Which biaxial strain in the (0001) plane gives ZnCd2SeS2 (P3m1) a density of 4.899 g/cm³ within 0.007 g/cm³? Calculations with PBEsol in GPAW answer this. Calculations are available only at 0, +0.75, +1.5 and +2.25 %.

Starting from 0 % gives 5.035 g/cm³. Because stretching a crystal usually lowers its density, a value that is too high points to +1.5 % as the next setting. That run gives 4.946 g/cm³.

The last two runs, joined by a straight line, point to about +2.29 %. At +2.25 %, the nearest setting available, the result is 4.903 g/cm³. The search ends at +2.25 %, which gives 4.903 g/cm³ and so meets the target.